The aim is to find the biaxial strain in the (0001) plane at which Mg2ZnO3 (P-3m1) has a volume per atom of 9.431 Å³, within 0.020 Å³. The volume per atom is calculated with PBEsol in SIESTA. For this search, runs are limited to -0.75, 0, +0.75 and +1.5 %.

The search starts at 0 %, which gives 9.553 Å³. -0.75 % is chosen next because the value so far is too high and stretching a crystal usually gives it more volume. It gives 9.443 Å³. The result matches 9.431 Å³ within the tolerance. The search ends here.